W7Mo (P-4m2): uniaxial stress as controlled by strain along [110] under uniaxial stress

The question addressed here is what strain along [110] under uniaxial stress gives W7Mo (P-4m2) a uniaxial stress of -5.7 GPa, to within 0.6 GPa. Each step is a calculation with PET-MAD-S 1.6, carried out in UPET. The available settings are limited to -2, -1, +1 and +2 %.

The first run, at +1 %, gives 2.7 GPa. The current value is too high, and more stretching needs more tensile stress. The search therefore continued with -2 %, which produced -6.1 GPa. That lies close enough to -5.7 GPa, and the search stops after two runs. Between the runs, an interpolated estimate for exactly -5.7 GPa is -1.86 %.